We look for the crystal among 10 crystals of three elements whose effective electron mass is 2.80 mₑ, within 0.05 mₑ, and calculate the effective electron mass of one candidate at a time with vdW-DF3-opt2 in Quantum ESPRESSO.

The table below collects the band gap of every candidate, taken from earlier calculations.

```
candidate         band gap (eV)
Si5SnN8 (I-4)               3.1
Ge2As2O (Cmc2_1)            0.4
Al4PN3 (Pm-3m)              0.6
HfSi5N8 (I-4)               3.4
ScAlO3 (R3c)                4.7
Zn2BeS3 (Imm2)              2.8
ZnMoO4 (I4_1/a)             1.6
MgMoO4 (I4_1/a)             2.3
ZnSn3O4 (Amm2)              0.8
SiPb2O4 (I4/mmm)            1.5
```

Earlier results for crystals of three elements show that those with a larger band gap mostly have a larger effective electron mass, and this guides the choice of the next candidate.

1. First in line is HfSi5N8, with a calculated effective electron mass of 0.82 mₑ.
2. Since the value is too low, the search moves to ScAlO3, whose band gap is larger at 4.7 eV. Its result is 2.77 mₑ.

This meets the target of 2.80 mₑ, so this crystal is the one sought.